### Fermi velocity of TiSe2 (CdI2 type) as a function of biaxial strain in the (0001) plane

Calculations with r2SCAN in GPAW 26.7.0 were used to find the biaxial strain in the (0001) plane that brings the Fermi velocity of TiSe2 (CdI2 type) to 3.826 ×10⁵ m/s within 0.040 ×10⁵ m/s. The structures used in these calculations had previously been relaxed with PBE+D3(BJ). Calculations are available only at -1.5, -0.75, 0, +0.75 and +1.5 %.

The first run, at 0 %, gives 3.930 ×10⁵ m/s. The value is too high. To determine the direction of change, a second run at +0.75 % was made, which gives 3.749 ×10⁵ m/s. The target of 3.826 ×10⁵ m/s lies between the results for the neighbouring settings 0 % and +0.75 %, but neither is within the tolerance. The closest is +0.75 %, with 3.749 ×10⁵ m/s. Linear interpolation between the two results reaches the target at about +0.43 %.